Question: which of 8 crystals of space group P4mm that contain platinum has a net spin moment per atom of 1.09 μB, within 0.03 μB? The net spin moment per atom is calculated with PBE in SIESTA, one candidate at a time. Geometries were not relaxed here. They were taken from a relaxation with PBEsol.

From earlier calculations, the candidates have the following values of density of states near the Fermi level.

| candidate | DOS within 0.2 eV of the Fermi level (states/eV per atom) |
|---|---|
| MnFeCoPt | 0.685 |
| Fe2Co3Pt3 | 0.779 |
| Fe2Pd3Pt3 | 0.931 |
| Fe2Ni3Pt3 | 0.838 |
| MnFeNiPt | 0.682 |
| Fe3CoNiPt | 0.892 |
| CoNiPdPt | 1.103 |
| Mn2Ni3Pt3 | 0.927 |

For crystals of space group P4mm that contain platinum, earlier results indicate that the net spin moment per atom is mostly smaller where the density of states near the Fermi level is higher. The search uses this to decide which candidate to try.

Starting with MnFeCoPt gives a net spin moment per atom of 2.15 μB.

Too high, so the search moves to a higher density of states near the Fermi level. Fe2Pd3Pt3 has 0.931 states/eV per atom and gives 1.07 μB.

This is the crystal searched for. The search ends.